We ask at which strain along [001] under uniaxial stress the band gap of Zr3HfO8 (Pmm2) reaches 4.08 eV, within 0.01 eV, and answer with LDA calculations in SIESTA. PBEsol supplies the relaxed structures on which these calculations rest. The answer has to come from a fixed set of settings, because runs are possible only at -1.2, 0, +1.2 and +2.4 %.

Our first setting is 0 %. It gives 4.00 eV. Too low. With only one run we lack a direction, so we calculate at +1.2 % and find 4.04 eV. We fit a straight line to the last two runs and read off about +2.4 %. The run at +2.4 %, nearest to that, gives 4.08 eV. This is within the tolerance, so the search stops here.